The question is which strain along [001] under uniaxial stress gives Sn2PbO3 (P4/nmm) a band gap of 1.420 eV, within 0.007 eV. It is answered by calculations with PBE0@PBE, carried out in GPAW 26.7.0. Before these calculations, the crystal structures were relaxed with rev-vdW-DF2. Calculations are available only at the following settings: -1.5, -0.75, 0, +0.75 and +1.5 %.

The first setting tried is 0 %, and the value there is 1.484 eV. This is too high, and one run does not show which way to move, so a second run is made at -1.5 %. It gives 1.419 eV.

That is close enough to 1.420 eV, and no further runs are made. In total two runs were needed. By interpolation, the value would be exactly 1.420 eV at about -1.477 %.